Determination of the biaxial strain in the (001) plane at which Si3GeO8 (Pmmm) attains a target mean nearest-neighbour distance

Calculations with vdW-DF-cx in SIESTA were used to find the biaxial strain in the (001) plane that brings the mean nearest-neighbour distance of Si3GeO8 (Pmmm) to 1.8225 Å within 0.0020 Å. The computed settings are restricted to 0, +0.8, +1.6 and +2.4 %.

At 0 %, the first calculation yields 1.7995 Å.

The value obtained so far is too low, and stretching a crystal usually moves its atoms apart. The search therefore moved to +1.6 %, where the result is 1.8218 Å. This meets the target within the tolerance, so the search terminates.